# Finding the pressure that gives ScS (rock salt) a chosen maximum zone-centre phonon frequency without LO shift

The aim is to find the pressure at which ScS (rock salt) has a maximum zone-centre phonon frequency without LO shift of 339.8 cm⁻¹, within 2.0 cm⁻¹. Each run is a PBEsol calculation in Quantum ESPRESSO 7.5. Runs can only be done at 0, 2.5, 5 and 7.5 GPa.

The first setting is 0 GPa, and it gives 326.1 cm⁻¹. The first result, from a setting at the edge of the range, falls short of the target. What is left lies on one side of that setting. The run with 5 GPa follows, and its result is 353.3 cm⁻¹. A straight line through the last two points crosses the target at about 2.5 GPa. Of the available settings, 2.5 GPa is nearest. It gives 340.2 cm⁻¹. This is within the tolerance. The search is complete.